## Reaching a set lattice parameter a in CaAl2Si2 (P-3m1) by changing the share of Si replaced by Ga

For CaAl2Si2 (P-3m1), which share of Si replaced by Ga brings the lattice parameter a to 4.128 Å, within 0.001 Å? We calculate it with PBEsol, using VASP 6.6.1. Any run has to use one of 0, 8.33, 16.67 and 25 %. Settings in between are not available.

The first calculation is at 0 %, and it gives 4.132 Å. The first run used an end of the available range and gave a value above the target. Only settings on one side remain, so 16.67 % is run next. It gives 4.125 Å. A linear estimate through the last two runs points to about 9.5 %. We run the nearest setting, 8.33 %, and obtain 4.128 Å. That lands within the tolerance around the target 4.128 Å, and we stop.